We look for the biaxial strain in the (001) plane that brings the density of LaSF (P4/nmm) to 5.58 g/cm³ within 0.01 g/cm³, using PET-MAD-S 1.6 in UPET 0.3.1. The set of possible settings consists of -1.5, 0, +1.5 and +3 % and nothing in between.

The first run, at 0 %, gives 5.50 g/cm³.

The current result is too low. We use the fact that stretching a crystal usually lowers its density and choose -1.5 % as the next setting. This run gives 5.58 g/cm³.

We accept this result, since it falls within the tolerance around the target 5.58 g/cm³. The search ends after two runs.